**Setting shear strain between [0001] and [11-20] so that Li2TaBiO6 (R3) has the wanted band gap**

Search over shear strain between [0001] and [11-20] for Li2TaBiO6 (R3): the band gap should come to 2.93 eV within 0.01 eV. Calculations: HSE06, VASP. All geometries come from a prior relaxation with r2SCAN. Calculations can be done at 0, +1.5, +3 and +4.5 % only.

Starting at 0 %, the result is 3.00 eV. The first run used a setting at one end of the available range, and its value came out too high. Only settings on one side remain, so the next run uses +1.5 %. It gives 2.97 eV. Drawing a straight line through the last two results gives about +3.5 %. +3 % is the nearest setting and yields 2.93 eV. That lies close enough to the target of 2.93 eV, and the search stops here after three runs.